A worked search through crystals that contain boron for a given minimum direct gap

Here it is shown how one of 8 crystals that contain boron can be found with a minimum direct gap within 0.09 eV of 1.62 eV. Each calculation is made with G0W0@HSE06 in VASP 6.6.1 and covers a single candidate. For the relaxation of the crystal structures, which was done before these calculations, r2SCAN had been used.

The table below gives the known mean atomic mass of all candidates.

```
candidate    structure  mean atomic mass (u)
BP         zinc blende                  20.9
InCu2BTe4          I-4                  95.4
B6AsP5              Cm                  24.6
InCu2BS4           I-4                  47.6
BP                R-3m                  20.9
BP            wurtzite                  20.9
B3SbAsP             Cm                  43.3
Ga2BAs2P          Imm2                  55.2
```

For crystals that contain boron, the mean atomic mass and the minimum direct gap have mostly moved in opposite directions in earlier results: a higher mean atomic mass went with a smaller minimum direct gap. The next candidate is chosen on this basis.

First, BP (wurtzite) is calculated, and a value of 3.99 eV is found. The result lies above the target. For this reason Ga2BAs2P is taken next, as its mean atomic mass is higher (55.2 u). A value of 1.58 eV is obtained. This crystal is therefore the one that was looked for, and the search is complete.